**Tuning the volume per atom of Si3Ge2Sn (P3m1) by strain along [1-100] under uniaxial stress**

For Si3Ge2Sn (P3m1), we look for the strain along [1-100] under uniaxial stress that gives a volume per atom of 24.013 Å³ within 0.020 Å³. The volume per atom is calculated with GFN1-xTB, using tblite 0.8.0. Runs can be done at -2, -1, 0, +1 and +2 %, and at no other setting.

Starting at -2 %, the calculation gives 23.904 Å³. The next run uses -1 % and gives 24.007 Å³. This choice follows from two facts: the value so far is too low, and stretching a crystal usually gives it more volume. This result is within the tolerance, and the search ends after two runs.